**Which strain along [001] under uniaxial stress brings TiGa (P4/mmm) to the desired volume per atom**

The question was at which strain along [001] under uniaxial stress the volume per atom of TiGa (P4/mmm) comes to 15.68 Å³, within 0.01 Å³. I answered it by calculations with PBE in Quantum ESPRESSO. Please keep in mind that the runs are restricted to -2.4, -1.2, 0, +1.2 and +2.4 %.

At 0 %, the first calculation gave 15.74 Å³. With the result too high, I relied on the fact that stretching a crystal usually gives it more volume. That points towards -2.4 %, which gave 15.63 Å³. The last two runs, joined by a straight line, suggest about -1.3 %. At -1.2 %, the nearest setting available, the result was 15.68 Å³. As this is within the tolerance, no further runs were needed. The search took three runs in total.